**Which strain along [001] under uniaxial stress gives Al2InBN4 (P-42m) the wanted band gap**

To find the strain along [001] under uniaxial stress at which the band gap of Al2InBN4 (P-42m) is 3.924 eV, within 0.005 eV, I ran a series of calculations with PBE0@PBE in GPAW. Before these calculations, the structures were relaxed with PBEsol. I should add that I can only run the calculations at -2, -1, 0, +1 and +2 % and at nothing in between.

The first setting was 0 %, with a result of 3.939 eV. This was above the target, but with only one run I could not tell which direction to take, so I tried -1 % next and got 3.915 eV. The search ended without a match. The target of 3.924 eV lies between the results for the neighbouring settings -1 % and 0 %, but neither comes within the tolerance. -1 % is the closer one, giving 3.915 eV. Interpolating linearly between the two, the target would be reached at about -0.6 %.